Among 13 crystals that contain lithium, which has a transverse speed of sound of 2.7 km/s, within 0.1 km/s? We calculate the transverse speed of sound for one candidate after another with PBEsol in VASP. Known values of the mean atomic mass for the candidates are as follows.

```
candidate              mean atomic mass (u)
LiIO3 (P6_3)                             36
LiPt (WC type)                          101
LiAuSn (P6_3/mmc)                       108
Li2Al3AgTe6 (P31m)                       81
LiBr (NiAs type)                         43
LiMgSn (half-Heusler)                    50
Li2MgPb (P6_3/mmc)                       61
CaLi4Se2I2 (P4/mmm)                      53
LiTaO3 (R3c)                             47
LiHgAs3O6 (R3)                           48
NaLiGeTeO6 (R3)                          33
Li4SiO4 (Cmcm)                           13
Li9PN2 (R-3m)                            10
```

The choice is guided by a trend seen in earlier results for crystals that contain lithium: a higher mean atomic mass mostly comes with a lower transverse speed of sound.

For LiIO3, the first candidate, the calculation gives 2.4 km/s.

This is too low, so a crystal with a lower mean atomic mass is tried next: NaLiGeTeO6, whose mean atomic mass is 33 u. It gives 2.7 km/s.

The search therefore ends with this crystal.